Among 14 crystals of space group R-3m, we seek one with a density of 4.4 g/cm³ within 0.2 g/cm³. The calculations use rev-vdW-DF2 as implemented in CP2K 2026.2, one candidate at a time.

The table below lists the known mean atomic mass of each candidate.

```
candidate  mean atomic mass (u)
Zr2Ti2CN3                    42
AlIn3N4                      53
FeCoSi4                      38
GaPbTe                      135
Mo2N                         69
GeSnSe2                      87
NaInF4                       36
LaCuO2                       59
Ga2PN                        46
Sb2Te2Se                    116
HfTaC2                       96
Bi8S9                       115
Pb5Te2Se3                   153
LuZrN2                       74
```

In earlier results for crystals of space group R-3m, a higher mean atomic mass usually accompanies a higher density. Candidates are chosen with this in mind.

The search begins with GeSnSe2. Its density is 5.6 g/cm³. The result is too high. We therefore pick a crystal with a lower mean atomic mass: Mo2N, at 69 u. It gives 9.4 g/cm³. Mo2N does not follow the trend. Its result moves away from the target, so the mean atomic mass is not the sole guide. The search goes on. Since the value is above the target, we try FeCoSi4, with a lower mean atomic mass of 38 u. This gives 4.9 g/cm³. The value lies above the target, so we move to a lower mean atomic mass. NaInF4 has 36 u and gives 4.5 g/cm³. This lies within the tolerance, so this crystal is the one looked for.